**Target volume per atom for Zr2HfSe6 (C2/m): search over strain along [100] under uniaxial stress**

This search targets a volume per atom of 24.752 Å³, within 0.010 Å³, for Zr2HfSe6 (C2/m), varying the strain along [100] under uniaxial stress. All runs use SevenNet-l3i5+D3(BJ) in SevenNet 0.13.0. Calculations are available only at the following settings: 0, +0.8, +1.6 and +2.4 %.

The search starts at 0 %, with a result of 24.662 Å³. It is known that stretching a crystal usually gives it more volume. As the value was too low, the search moved to +0.8 %, and the result was 24.751 Å³. This lies within the tolerance of the target value, and the search ends here.